# A search of crystals that contain nickel for a target volume per atom

This section shows how to search a set of 9 crystals that contain nickel for a volume per atom of 12.532 Å³, within 0.100 Å³. The volume per atom of each candidate is calculated in turn with PBEsol in VASP 6.6.1.

The following table lists the known mean atomic mass of each crystal.

| candidate | mean atomic mass (u) |
|---|---|
| Co2Ni2PdPt3 (Amm2) | 115.9 |
| NiCu2Ag3Pb2 (Amm2) | 115.5 |
| NbVNi6 (C2/m) | 62.0 |
| CoNiCu (I4mm) | 60.4 |
| Nb2Co3Ni (P6_3/mmc) | 70.2 |
| AlCoNiRh (I-4m2) | 61.9 |
| Ni3P (I-4) | 51.8 |
| Ni3Sb (Cu3Au type) | 74.5 |
| NiPtRu2 (P4/mmm) | 114.0 |

Earlier results for crystals that contain nickel show that those with a higher mean atomic mass mostly have a larger volume per atom. We use this trend to guide our choice.

The first candidate is CoNiCu, with a calculated volume per atom of 10.700 Å³.

We are below the target, so we look for a higher mean atomic mass. The choice falls on Nb2Co3Ni, with 70.2 u, which gives 12.258 Å³.

From a straight line through the last two results we estimate a mean atomic mass of about 71.9 u. The best match among the remaining crystals is Ni3Sb (74.5 u), for which we find 12.469 Å³.

Since the value lies within the tolerance, this is the crystal we set out to find. In total the search required three runs.